We screen 15 films with (11-20) faces for an ionisation energy of 4.453 eV, within 0.200 eV, calculating one candidate after another with HSE06@PBE in GPAW 26.7.0. The underlying structures come from a prior relaxation with PBEsol.

Earlier calculations provide the band gaps below for the candidates.

| candidate | crystal structure | film | band gap (eV) |
|---|---|---|---|
| Zn2AsI(11-20) | P3m1 | 4.2 Å | 3.455 |
| Al4Ga2Bi3Sb3(11-20) | – | 9 Å, Bi at the surface | 1.003 |
| GaAlAs2(11-20) | R3m | 14.0 Å | 1.396 |
| BaPbS2(11-20) | R-3m | 6.5 Å | 1.243 |
| AlSb(11-20) | wurtzite | 6.5 Å | 1.027 |
| BaTlSiH(11-20) | P3m1 | 9.0 Å | 0.847 |
| MgSe(11-20) | wurtzite | 10.5 Å | 3.737 |
| ZnGeO3(11-20) | R-3 | 5.0 Å | 3.758 |
| Zn5Si5Te2C5S3(11-20) | – | 8 Å, Te at the surface | 1.459 |
| Sn2PbTe2Se(11-20) | P3m1 | 6.6 Å | 0.652 |
| AlGaSbAs(11-20) | P3m1 | 8.3 Å | 1.518 |
| AlGaO3(11-20) | R-3 | 9.8 Å | 4.080 |
| Cs2SnF6(11-20) | P-3m1 | 12.6 Å | 7.541 |
| HfSiC2(11-20) | P6_3mc | 6.7 Å | 1.822 |
| YAlO3(11-20) | P3m1 | 6.6 Å | 5.156 |

For films with (11-20) faces, earlier results show band gaps and ionisation energies rising together in most cases, and the choice of candidates follows this. The ionisation energy of AlGaO3(11-20), the first candidate, comes out as 8.397 eV. The value is above the target. A candidate with a smaller band gap, Sn2PbTe2Se(11-20) at 0.652 eV, gives 4.561 eV. With the target of 4.453 eV met within tolerance, this crystal ends the search. In total, two runs were made.